## Searching crystals that contain ruthenium for a given formation energy

Calculations with PBEsol in GPAW 26.7.0 are run on 12 crystals that contain ruthenium in turn. The aim is a formation energy of -2.15 eV/atom. The tolerance is 0.08 eV/atom.

The mean atomic mass of every candidate is already known and is listed below.

| candidate | mean atomic mass (u) |
|---|---|
| Co2NiRuGe4 (Pm) | 71.02 |
| FeRu6Sb (P4/mmm) | 98.00 |
| TiTaCo2Rh2Ru2 (Pmmm) | 94.33 |
| Ni2Ru2SiGe3 (Pm) | 70.69 |
| NiCu2Ru (P4/mmm) | 71.71 |
| LaMnRuSi2 (I-4m2) | 70.22 |
| Al2Ru (I4/mmm) | 51.68 |
| Co3Ru2W (P3m1) | 93.80 |
| Al5Ru (Amm2) | 39.33 |
| SrCaRu2O6 (I-42m) | 42.58 |
| NiRuSiGe (Pm) | 65.12 |
| Sc2AlRuO6 (P4/mmm) | 31.40 |

Earlier results for crystals that contain ruthenium show that those with a higher mean atomic mass mostly have a higher formation energy. This guides the choice of candidates. The first candidate is NiRuSiGe. Its formation energy comes out as -0.44 eV/atom. Since the value is too high, the next crystal needs a lower mean atomic mass. Al5Ru has a mean atomic mass of 39.33 u. Its calculated value is -0.21 eV/atom. Al5Ru breaks the expected tendency. Its result is further from the target than before. The mean atomic mass is therefore not the only factor. Since the value is too high, the next crystal needs a lower mean atomic mass. Sc2AlRuO6 has a mean atomic mass of 31.40 u. Its calculated value is -2.17 eV/atom. The sought crystal has been found. No further candidates are checked.